### Locating the pressure at which Hf4WSi5 (R-3m) reaches a set change in volume per atom

We search for the pressure that brings the change in volume per atom of Hf4WSi5 (R-3m) to -5.797 %, allowing 0.300 %, using r2SCAN in VASP. Calculations can be done at 3, 6, 9 and 12 GPa only, which sets the resolution of the answer.

At 3 GPa, the first result is -2.077 %. Run one was made at the edge of the available settings. Its value was too high, which leaves settings on one side only. Setting 6 GPa comes next and gives -3.956 %. Drawing a straight line through the last two points gives about 8.9 GPa. The nearest setting we can use, 9 GPa, yields -5.674 %. This is within the tolerance, so the search stops here.